A target band gap among crystals of space group Cm that contain phosphorus

Goal: a band gap of 0.699 eV (tolerance 0.050 eV) among 10 crystals of space group Cm that contain phosphorus. Method: G0W0@PBE in VASP 6.6.1, one candidate per run. The geometries come from a prior relaxation with PBE. The candidates and their known mean atomic mass are as follows.

| candidate | mean atomic mass (u) |
|---|---|
| Al2Ga4As3P3 | 54.2 |
| Al2Ga4SbAs2P3 | 58.1 |
| Al2Ga3As4P | 59.4 |
| InP2N3 | 36.5 |
| GaInAsP | 72.6 |
| Al2Ga4Sb3P3 | 65.9 |
| AlGaIn2AsP3 | 61.8 |
| Al3SbAsP | 51.4 |
| AlGa3P4 | 45.0 |
| Al2Ga2AsP3 | 45.2 |

Earlier results for crystals of space group Cm that contain phosphorus show that those with a higher mean atomic mass mostly have a smaller band gap. I use this to guide the choice.

Starting candidate: Al2Ga4SbAs2P3, result 1.279 eV.

To bring the value down, I picked GaInAsP, with a higher mean atomic mass (72.6 u), and got 0.723 eV.

This crystal is the one I was looking for.